Band gap of crystals that contain silicon: search for a target value

The aim was to find which of 10 crystals that contain silicon had a band gap of 4.51 eV, within 0.20 eV. The band gap was calculated for one candidate at a time with r2SCAN+D3(BJ) in the unnamed code.

The table below lists the mean nearest-neighbour distance of each candidate, taken from earlier calculations.

```
candidate      structure  mean nearest-neighbour distance (Å)
Si4Se7S             P3m1                                2.412
SiSeS               P2/m                                2.357
SiSn            wurtzite                                2.590
Mg2SiGeN4            I-4                                1.845
Li4MgZnSiGeO8         Pm                                1.784
SiGeO4              Cmmm                                1.799
SiTeS               Ima2                                2.266
MgSiSe3              R-3                                2.488
La2MgSiO6            R-3                                1.957
WSi2              I4/mmm                                2.582
```

Earlier results for crystals that contain silicon showed that those with a larger mean nearest-neighbour distance mostly had a smaller band gap. This guided the choice of candidates. First, SiTeS was calculated: 1.31 eV. Too low, so the search moved to a smaller mean nearest-neighbour distance, choosing Li4MgZnSiGeO8 at 1.784 Å. It gave 4.57 eV. This was the crystal that was sought, and the search stopped after two runs.